The exercise asked at which share of In replaced by Al the lattice parameter a of GaIn2Te3 (C2/m) reached 14.0479 Å, within 0.0100 Å. Calculations with PBEsol in GPAW were used to answer it. Calculations were limited to the settings 0, 25, 50, 75 and 100 %.

Starting at 50 %, we found 13.9685 Å.

As the first value was too low and its trend unknown, a second run was made at 0 %, which gave 14.0905 Å.

The linear estimate from the last two runs was about 17 %. The closest setting available was 25 %, and it gave 14.0543 Å.

This was within the tolerance of the target, and the search ended after three runs.